Which of the films that contain tellurium has the wanted electron affinity

The aim is to identify, among 12 films that contain tellurium, a crystal with an electron affinity of 4.10 eV within 0.04 eV, calculating the electron affinity of one candidate after another with PBE in CP2K.

Earlier calculations give the band gap of each candidate, as listed in the table below.

```json
[
  {"candidate": "HgZnTe2(11-20)", "crystal structure": "P3m1", "film": "9.0 Å", "band gap (eV)": 1.2},
  {"candidate": "MgCdTe2(11-20)", "crystal structure": "P3m1", "film": "9.3 Å", "band gap (eV)": 2.0},
  {"candidate": "CdHgTeS(11-20)", "crystal structure": "R3m", "film": "4.5 Å", "band gap (eV)": 1.6},
  {"candidate": "ZnCdTe2(11-20)", "crystal structure": "R3m", "film": "6.8 Å", "band gap (eV)": 1.6},
  {"candidate": "Sc2GeTe2Se2(100)", "crystal structure": "Imm2", "film": "8.6 Å", "band gap (eV)": 0.5},
  {"candidate": "Cd3TeSeS(100)", "crystal structure": "Imm2", "film": "4.4 Å", "band gap (eV)": 1.7},
  {"candidate": "PtTe2(10-10)", "crystal structure": "CdI2 type", "film": "3.5 Å", "band gap (eV)": 0.6},
  {"candidate": "Cd2HgTe2Se(100)", "crystal structure": "I-4m2", "film": "4.6 Å", "band gap (eV)": 1.6},
  {"candidate": "ZnCd4Te5(100)", "crystal structure": "Imm2", "film": "9.2 Å", "band gap (eV)": 1.6},
  {"candidate": "MgZnCdTe3(11-20)", "crystal structure": "P3m1", "film": "4.5 Å", "band gap (eV)": 2.4},
  {"candidate": "SrTe(110)", "crystal structure": "rock salt", "film": "9.4 Å", "band gap (eV)": 1.5},
  {"candidate": "Sn3Te2(010)", "crystal structure": "P2_1/m", "film": "4.0 Å", "band gap (eV)": 0.3}
]
```

Within films that contain tellurium, previous results suggest that a larger band gap usually comes with a smaller electron affinity, so the band gap serves as a guide. Starting with Sn3Te2(010), the calculation gives 4.32 eV. The value is too high, which points to a larger band gap. The next choice, Sc2GeTe2Se2(100) at 0.5 eV, yields 4.09 eV. The value is close enough to the target of 4.10 eV, so the search ends with this crystal.